# Finding the shear strain between [100] and [001] at which ZrTiPb2O6 (Pmm2) reaches a given mean nearest-neighbour distance

The task is to determine at which shear strain between [100] and [001] the mean nearest-neighbour distance of ZrTiPb2O6 (Pmm2) comes to 2.0330 Å within 0.0010 Å. Each run is a PBE calculation in VASP 6.6.1. Only the settings 0, +1.12, +2.25 and +3.38 % are open to calculation, so the search proceeds over this list alone.

At 0 %, the starting point, the result is 2.0441 Å. The first run sat at the very edge of the available settings, and its value came out too high. That leaves only one direction in which to move, so the next run uses +2.25 %. The result is 2.0292 Å. The target therefore lies between the results at 0 % and +2.25 %, so the next run is at +1.12 %, which lies between them. It gives 2.0364 Å. The settings +1.12 % and +2.25 % are neighbours among those available, and the target of 2.0330 Å lies between their results, yet neither result falls within the tolerance. The closer of the two is +1.12 %, with 2.0364 Å. A straight line drawn between the two results would reach the target at about +1.7 %.